Among 14 crystals of space group P31m, which one has a shear modulus of 157.5 GPa (within 4.0 GPa)? We compute candidates singly with GFN1-xTB in tblite 0.8.0.

From earlier calculations we already know the volume per atom of every candidate. The table collects these values.

| candidate | volume per atom (Å³) |
|---|---|
| B6P5N | 10.8 |
| Si6Ge5Sn | 23.6 |
| Ga5InAs3P3 | 23.4 |
| Si2GeSn | 24.8 |
| In6P5N | 24.9 |
| Si5SnC6 | 11.6 |
| In6As3P2N | 25.2 |
| Al6AsP5 | 21.4 |
| SiGe8Sn3 | 25.9 |
| Si3Ge2PbC6 | 12.4 |
| Al6As3P2N | 19.6 |
| Cu6Br5Cl | 23.9 |
| YGa3In2N6 | 13.0 |
| Al3Ga2BAs6 | 20.7 |

To choose candidates, we use a trend from earlier results: among crystals of space group P31m, a larger volume per atom mostly comes with a lower shear modulus.

Si5SnC6 comes first. Its shear modulus is 118.1 GPa. We need a smaller volume per atom and take B6P5N, with 10.8 Å³. It returns 155.9 GPa. This meets the target 157.5 GPa, so this crystal is the one we look for. The search ends after two runs.